Fermi velocity across crystals that contain sodium: finding a match to the target

Out of 9 crystals that contain sodium, which one has a Fermi velocity of 6.45 ×10⁵ m/s within 0.20 ×10⁵ m/s? Candidates are calculated one at a time with WC in FLEUR to answer this. The geometries used here come from an earlier relaxation with PBEsol.

The mean atomic mass, known beforehand for all candidates, is given in the table below.

```json
[
  {"candidate": "NaSb", "structure": "P4/mmm", "mean atomic mass (u)": 72},
  {"candidate": "NaIn2", "structure": "I4/mmm", "mean atomic mass (u)": 84},
  {"candidate": "Na2AgSn", "structure": "F-43m", "mean atomic mass (u)": 68},
  {"candidate": "NaInO", "structure": "P4/mmm", "mean atomic mass (u)": 51},
  {"candidate": "NaBi", "structure": "P4/mmm", "mean atomic mass (u)": 116},
  {"candidate": "NaHg2", "structure": "P6/mmm", "mean atomic mass (u)": 141},
  {"candidate": "NaAu2Sb", "structure": "Heusler", "mean atomic mass (u)": 135},
  {"candidate": "NaGa2", "structure": "I4/mmm", "mean atomic mass (u)": 54},
  {"candidate": "NaSn", "structure": "P4/mmm", "mean atomic mass (u)": 71}
]
```

Since earlier results for crystals that contain sodium show that a higher mean atomic mass mostly comes with a higher Fermi velocity, that relation is used to decide which candidate to try.

1. First up is NaSb, with a result of 11.72 ×10⁵ m/s.
2. That is too high, so the next candidate should have a mean atomic mass that is lower: NaInO, with 51 u. It gives 5.49 ×10⁵ m/s.
3. A straight line through the last two results puts the target at a mean atomic mass of about 54 u. Of the remaining candidates, NaGa2 comes closest at 54 u, and it gives 9.68 ×10⁵ m/s.

Unfortunately this one ends without a hit. Every result so far, read together with the rule that steered the search, points to a mean atomic mass between 51 u and 54 u, and none of the candidates we haven't tried yet lies in that range. For the record, NaInO came closest to 6.45 ×10⁵ m/s with 5.49 ×10⁵ m/s.